The aim is to find the share of Zn replaced by Hg at which ZnS (wurtzite) has a band gap of 0.56 eV, to within 0.10 eV. Each run uses PBEsol in VASP. Calculations are available only at 0, 25, 50 and 100 %.

Starting at 25 %, the calculation returns 1.26 eV.

This is too high, and one run does not show which direction to take. A second run at 100 % gives 0.00 eV.

A linear estimate from the last two results puts the target near 67 %. The closest setting available, 50 %, gives 0.55 eV.

This is within the tolerance, and the search ends.